Which of 12 crystals of space group P2_1/c has a band gap of 0.82 eV, within 0.20 eV? We calculate the band gap for one candidate at a time with HSE06 in VASP 6.6.1. The structures used here come from a prior relaxation with PBEsol. The mean atomic mass is already known for each candidate and is listed below.

| candidate | mean atomic mass (u) |
|---|---|
| Ag2Te | 114.45 |
| ZrTiPb2O6 | 64.95 |
| NaSb | 72.38 |
| HfTaO4 | 70.57 |
| Ca2ZrHfTe6 | 111.55 |
| RuAsS | 69.35 |
| TiO2 | 26.62 |
| KAuO2 | 67.02 |
| ZrO2 | 41.07 |
| HfO2 | 70.16 |
| LaTaO4 | 63.98 |
| CuBO2 | 26.59 |

Looking at earlier results for crystals of space group P2_1/c, a higher mean atomic mass usually comes with a smaller band gap. The search makes use of this.

1. The first candidate is Ag2Te, with a band gap of 0.00 eV.
2. With the result below the target, we try Ca2ZrHfTe6, whose mean atomic mass of 111.55 u is lower. Its result is 0.57 eV.
3. The value falls short, so we move to NaSb, with a lower mean atomic mass of 72.38 u, and obtain 0.96 eV.

It therefore matches the target of 0.82 eV, and the search is complete.